The question addressed is at which biaxial strain in the (001) plane the strain normal to the plane of Y3Au3Sb4 (I-43d) reaches 0.99 %, within 0.20 %. This is answered by r2SCAN calculations in VASP. The runs are limited to -2.4, -1.2, +1.2 and +2.4 %, and no other settings can be calculated.

A first run was made at +1.2 %, giving -0.95 %. Because a crystal that is stretched in a plane usually gets thinner across it, a value that is too low indicates on which side the next setting should lie. The run is therefore made with -2.4 %. It gives 2.14 %. The linear estimate based on the last two runs is about -1.1 %. Since -1.2 % is the nearest available setting, it was chosen, giving 1.02 %. The result lies within the tolerance of the target, and no further runs are made. In total, three runs were required.